Search over the biaxial strain in the (0001) plane for TaV4WC6 (P-6), target in-plane stress 5.421 GPa, tolerance 1.000 GPa. Method r2SCAN, program VASP 6.6.1. Settings that can be run are limited to -1.6, -0.8, +0.8 and +1.6 %.

The first calculation, at −1.6 %, yields −10.484 GPa.
So far the value is too low. The next run uses −0.8 %, chosen because more stretching needs more tensile stress. It gives −5.152 GPa.
Straight-line estimate: +0.79 %. Next run at the nearest available setting, +0.8 %. Result 4.840 GPa.
The target was 5.421 GPa, and this result is within tolerance. Done.